**Locating the pressure at which SiS2 (P2_1/c) reaches a target minimum direct gap**

Using VASP with HSE06+D3, we locate the pressure at which SiS2 (P2_1/c) reaches a minimum direct gap of 4.106 eV to within 0.070 eV. The available settings are limited to 0, 2, 4 and 8 GPa.

We start at 0 GPa and obtain 4.527 eV. Since the first run starts from the edge of the range and gives too high a value, the search can only move one way. The run with 2 GPa follows and gives 4.103 eV. This value is within the tolerance, which ends the search. An interpolation between the runs places exactly 4.106 eV at about 1.99 GPa.